Choosing the biaxial strain in the (001) plane for a wanted density of Sr2TiSnO6 (P4mm)

Question: at which biaxial strain in the (001) plane does the density of Sr2TiSnO6 (P4mm) reach 5.93 g/cm³, within 0.01 g/cm³? Calculations with LDA in GPAW 26.7.0 answer it. The only available settings are 0, +0.75, +1.5 and +2.25 %.

The first run, at +0.75 %, gives 5.88 g/cm³. The value so far is too low. Since stretching a crystal usually lowers its density, the next run uses 0 %, which gives 5.93 g/cm³. This meets the target of 5.93 g/cm³ within tolerance, and no further runs are needed.